This entry tracks a search over biaxial strain in the (001) plane for YScGaN3 (Cm). The target is a volume per atom of 11.33 Å³ within 0.03 Å³, and each run uses PET-OMAD-S in UPET. Runs can be done at -3, -2, -1 and 0 % only.

At 0 %, the first calculation returns 11.82 Å³. Result too high at this point. It is known that stretching a crystal usually gives it more volume. Following that, −2 % was tried and gave 11.48 Å³. A straight line through the last two runs reaches the target near −2.9 %. The nearest available setting is −3 %, which gives 11.31 Å³. That is within tolerance, so the search stops here.